### Crystals of space group I4_1md screened by longitudinal speed of sound

Task: among 14 crystals of space group I4_1md, find one with a longitudinal speed of sound of 8.6 km/s (tolerance 0.1 km/s). Method: PET-OMat-S, in UPET, one candidate per run.

For each candidate, the mean nearest-neighbour distance is already available from earlier calculations:

```json
[
  {"candidate": "TaP", "mean nearest-neighbour distance (Å)": 2.53},
  {"candidate": "TiNbO4", "mean nearest-neighbour distance (Å)": 2.00},
  {"candidate": "HfNbCN", "mean nearest-neighbour distance (Å)": 2.24},
  {"candidate": "VGeO4", "mean nearest-neighbour distance (Å)": 1.91},
  {"candidate": "WP", "mean nearest-neighbour distance (Å)": 2.47},
  {"candidate": "NbAs", "mean nearest-neighbour distance (Å)": 2.64},
  {"candidate": "HfVO4", "mean nearest-neighbour distance (Å)": 1.97},
  {"candidate": "TaNbO4", "mean nearest-neighbour distance (Å)": 2.02},
  {"candidate": "WMoC", "mean nearest-neighbour distance (Å)": 2.06},
  {"candidate": "NbN", "mean nearest-neighbour distance (Å)": 2.24},
  {"candidate": "TaAs", "mean nearest-neighbour distance (Å)": 2.62},
  {"candidate": "TiMoC", "mean nearest-neighbour distance (Å)": 2.06},
  {"candidate": "ZrNbCN", "mean nearest-neighbour distance (Å)": 2.24},
  {"candidate": "NbP", "mean nearest-neighbour distance (Å)": 2.55}
]
```

Trend for crystals of space group I4_1md from earlier results: larger mean nearest-neighbour distance, mostly lower longitudinal speed of sound. The candidates are chosen accordingly. First, NbP. Result: 7.1 km/s. Below the target, so the choice moves to a smaller mean nearest-neighbour distance. HfNbCN (2.24 Å) gives 6.6 km/s. With HfNbCN, the result moved away from the target. The rule of thumb fails here, so mean nearest-neighbour distance is not the only factor. The search continues. Since the last result is too low, the next candidate has a smaller mean nearest-neighbour distance: VGeO4, at 1.91 Å, giving 8.5 km/s. This meets the target of 8.6 km/s, so the search ends with this crystal.